Finding a target effective hole mass among crystals of space group Cm

I tried to identify which of 15 crystals of space group Cm has an effective hole mass matching 0.12 mₑ within 0.03 mₑ. For this I ran PBE calculations in VASP, one candidate at a time. All structures were taken from an earlier relaxation with PBEsol.

I started from earlier calculations of the band gap, which I collected for all candidates in this table:

```
candidate      band gap (eV)
Zn3Cd3TeSe3S2            0.9
Si3Ge                    0.5
Al4InSb5                 1.1
K2Li3TlI3Br3             3.4
Al3As2P                  1.4
Al4SbAs2P                0.9
Al2Ga2Sb3As              0.4
GaInN2                   0.5
Al4GaIn2BN8              2.0
Y2Sc3InN6                0.7
Al2Ga2As3P               1.1
Zn2CdHgTe4               0.5
Al5InP6                  1.6
Ge5Te4S                  0.5
Sc3AlGaN5                0.7
```

My choice was guided by a trend in earlier results for crystals of space group Cm: those with a larger band gap mostly also have a larger effective hole mass.

The search started with Al4InSb5, whose effective hole mass turned out to be 0.16 mₑ.

The value was too high. I therefore picked Zn3Cd3TeSe3S2, with a smaller band gap of 0.9 eV, and got 0.27 mₑ.

The result of Zn3Cd3TeSe3S2 went against the trend I had assumed, which means the band gap does not explain everything. I continued with the remaining candidates. Since the result was above the target, I moved to a smaller band gap and tried Al2Ga2Sb3As (0.4 eV), which gave 0.11 mₑ.

So this is the crystal I was searching for, and I stopped at this point.